Which pressure gives BaMnSb2 (I4/mmm) a lattice parameter a of 4.37 Å, within 0.01 Å? We find out by calculation with r2SCAN in VASP. Runs are available only at 0, 2, 4 and 8 GPa.

At 0 GPa, the first run yields 4.48 Å.

So far the value is too high. We know that pressure usually shortens the lattice parameters. The search therefore moves to 4 GPa. The result is 4.37 Å. This meets the target within the tolerance. The search took two runs.